## Searching crystals of space group P-6m2 for a set minimum direct gap

Which of 11 crystals of space group P-6m2 had a minimum direct gap of 3.790 eV, within 0.200 eV? We calculated one candidate after another with HSE03 in VASP 6.6.1. The structures had been relaxed beforehand with PBEsol.

Each candidate's mean atomic mass, known beforehand, is listed here.

| candidate | mean atomic mass (u) |
|---|---|
| LaAlO3 | 43 |
| Tl3IBr2 | 150 |
| Pb3Te2Se | 159 |
| MgZnSe2 | 62 |
| RbSr2AsBr2 | 83 |
| Y2ScAlO6 | 35 |
| LiScS2 | 29 |
| LaScO3 | 46 |
| Mg2BrCl3 | 39 |
| Sc2AlGaO6 | 28 |
| MgCdSe2 | 74 |

In earlier results for crystals of space group P-6m2, the minimum direct gap was mostly smaller when the mean atomic mass was higher. The candidates were chosen with this in mind. First, RbSr2AsBr2 was calculated and gave 1.016 eV. To bring the value up, we picked Sc2AlGaO6, with a lower mean atomic mass of 28 u, and obtained 4.879 eV. From a straight line through the two latest results, the target lay near a mean atomic mass of 44 u. We took LaAlO3, at 43 u, and obtained 3.325 eV. The linear estimate pointed to a mean atomic mass of about 39 u. Among the remaining candidates, Mg2BrCl3 was nearest with 39 u, and it gave 3.929 eV. That matched the target of 3.790 eV, so the search stopped after four runs.